How I found the biaxial strain in the (001) plane for a chosen volume per atom in TiSi3O8 (P2/m)

Here the goal is a volume per atom of 8.896 Å³ for TiSi3O8 (P2/m), to within 0.008 Å³, by adjusting the biaxial strain in the (001) plane. I did the calculations with rigid-ion Morse in LAMMPS. Keep in mind that I can only compute at 0, +0.5, +1 and +1.5 %.

My first run was at 0 %, which gives 8.844 Å³. So far the value is too low. We know that stretching a crystal usually gives it more volume, so the next setting I tried was +0.5 %. It gave 8.896 Å³. That falls inside the tolerance, and the search took two runs in total.